Determination of the pressure that yields a prescribed lattice parameter a in Zn3GaInO6 (R3m)

The pressure at which the lattice parameter a of Zn3GaInO6 (R3m) reaches 3.274 Å, within 0.005 Å, is sought here by calculations with PBE in VASP. The settings considered here are restricted to 0, 5, 10 and 15 GPa.

Starting at 5 GPa, the calculation gives 3.303 Å. It is known that pressure usually shortens the lattice parameters. With the current value too high, the calculation was therefore repeated at 15 GPa, which yielded 3.245 Å. A straight line through the last two runs reaches the target at about 10.0 GPa. The nearest available setting, 10 GPa, gives 3.272 Å. With this value, the target of 3.274 Å is met within the tolerance, so the search was ended after three runs.

In the table below, the runs are reproduced in the order in which they were made.

```
pressure (GPa)  a (Å)
5               3.303
15              3.245
10              3.272
```